Here the minimum optical phonon frequency of Y2O3 (P-3m1) should come out at 133.12 cm⁻¹, within 0.70 cm⁻¹. The unknown is the pressure. We search for it with PBE runs in VASP 6.6.1. Only a fixed set of settings is allowed: 0, 2.5, 5 and 10 GPa.

A first calculation at 2.5 GPa gives 137.00 cm⁻¹. That is too high. One run cannot show which way to go, so we try a second setting, at 0 GPa. It gives 133.21 cm⁻¹. This meets the target of 133.12 cm⁻¹. We stop here.